The question here is at which biaxial strain in its plane the mean nearest-neighbour distance of SnS2 (single layer) reaches 2.5891 Å, within 0.0010 Å. We answer it with calculations using PBEsol in ABINIT. Results can be looked up for the settings 0, +1, +2 and +3 %, but not for any intermediate setting.

We start at 0 %, which gives 2.5711 Å. Given that the value is too low and that stretching a crystal usually moves its atoms apart, the appropriate next setting is +2 %. It yields 2.5895 Å. This meets the target within the tolerance. In total the search took two runs.